Solution: choosing the biaxial strain in the (010) plane that gives MnFe4Ni11 (Cm) its wanted volume per atom

Problem: at which biaxial strain in the (010) plane does the volume per atom of MnFe4Ni11 (Cm) reach 11.154 Å³, within 0.020 Å³? Calculations with PBE in the unnamed plane-wave code answer this. The setting must be one of -1.2, 0, +1.2 and +2.4 %, as no other runs are possible.

Run one is made at 0 % and gives 11.269 Å³. The value so far is too high. Since stretching a crystal usually gives it more volume, the next setting is -1.2 %, which gives 11.155 Å³. That result is close enough to the target of 11.154 Å³, and the search stops after two runs.